The aim is to find the biaxial strain in the (0001) plane at which the band gap of MgGeN2 (R3m) reaches 0.71 eV, to within 0.02 eV. Calculations with LAK in VASP are used for this. The available settings are limited to -2, -1, 0, +1 and +2 %.

At 0 %, the first result is 0.81 eV. Too high, but a single run cannot show which way to go. A second run at +2 % gives 0.58 eV. Drawing a straight line through the last two results gives about +0.9 %, so the next run is at +1 %, the nearest setting. It gives 0.70 eV. The result is close enough to the target, and no further runs are needed.